**Finding the strain along [100] under uniaxial stress that gives Si2Ge3SnN8 (Pm) a chosen minimum direct gap**

Our task is to find the strain along [100] under uniaxial stress at which Si2Ge3SnN8 (Pm) has a minimum direct gap of 2.28 eV, within 0.01 eV. Calculations with PBE+D3(BJ), run in CP2K 2026.2, will answer it. The atomic positions and cell shapes come from an earlier relaxation with PBEsol. The choice is restricted to 0, +0.8, +1.6 and +2.4 %, since these are the only settings at which a run can be made.

We begin at 0 % and obtain 2.36 eV. An extreme setting was used first, and it produced a value above what we want. The search can only go one way from there. The next run, with +0.8 %, gives 2.33 eV. A straight line through the last two runs reaches the target at about +2.13 %. The nearest setting available is +2.4 %, which gives 2.22 eV. By a straight-line estimate from the two latest runs, we need about +1.53 %. The closest setting is +1.6 %, which gives 2.28 eV. The run at +1.6 %, with 2.28 eV, meets the target, and we stop after four runs.